Which of the crystals that contain silicon has the wanted band gap

We now ask which of 12 crystals that contain silicon has a band gap of 0.42 eV, within 0.06 eV. The band gap is calculated with LDA in CP2K 2026.2, one candidate at a time. For reference, we list the formation energy of each candidate. These values come from earlier calculations.

| candidate | structure | formation energy (eV/atom) |
|---|---|---|
| AlCo2Si2 | P-3m1 | -0.5880 |
| SiGe | P-3m1 | 0.0263 |
| Si7Ge4Pb | Cm | 0.1027 |
| SiC | NiAs type | 0.5187 |
| Si2Sn | P-3m1 | 0.1781 |
| SiGeSn2 | P2_1/m | 0.0742 |
| SiGeSnN4 | I2_12_12_1 | -0.5978 |
| Si2Ge3Sn | I-4m2 | 0.0689 |
| Si7GeSn4 | Cm | 0.1585 |
| SiSn | zinc blende | 0.1394 |
| SiGeN2F2 | Cmmm | -1.4085 |
| Mg2SiSnN4 | Ama2 | -0.9491 |

To choose among the candidates, we use a trend seen in earlier results for crystals that contain silicon: those with a higher formation energy mostly show a smaller band gap. The first candidate is SiC, and its band gap comes out as 0.00 eV. We are below the target, and a crystal with a lower formation energy comes next: Si7GeSn4, at 0.1585 eV/atom. Its result is 0.00 eV. The result is below the target. We therefore choose a candidate with a lower formation energy, namely SiGe at 0.0263 eV/atom, and obtain 0.44 eV. At 0.44 eV, SiGe is close enough to 0.42 eV, and the search is complete after three runs.